To find a formation energy of -0.2145 eV/atom, within 0.0200 eV/atom, among 14 crystals that contain tungsten, I ran r2SCAN calculations in the unnamed plane-wave code for one candidate after another.

The volume per atom of each candidate is known from earlier calculations and is listed below.

| candidate | volume per atom (Å³) |
|---|---|
| Al4W5 (P-3m1) | 15.327 |
| NbW2Mo (Pmmm) | 16.266 |
| HfTiW2Si4 (Pm) | 14.970 |
| TiWGe (I4mm) | 15.451 |
| CrW2MoN4 (P3m1) | 9.605 |
| TiCuAgW (P4mm) | 15.277 |
| TaW2Si6 (C2/m) | 13.755 |
| TaCuW2 (F-43m) | 15.507 |
| WMoO4 (Pc) | 11.028 |
| NbW2Si6 (Fmmm) | 13.784 |
| TaW5CN5 (P3m1) | 10.719 |
| WMo3N4 (Fdd2) | 10.039 |
| TaAl10W (P312) | 15.500 |
| Zr2Nb2ReW (C2/m) | 19.026 |

The choice of the next candidate is guided by earlier results for crystals that contain tungsten, in which a larger volume per atom mostly coincided with a higher formation energy.

For the first candidate, WMoO4, the formation energy comes out as -2.1204 eV/atom.

That is too low, so the next candidate should have a larger volume per atom: Zr2Nb2ReW, at 19.026 Å³. It gave -0.1997 eV/atom.

This crystal is therefore the one that was sought.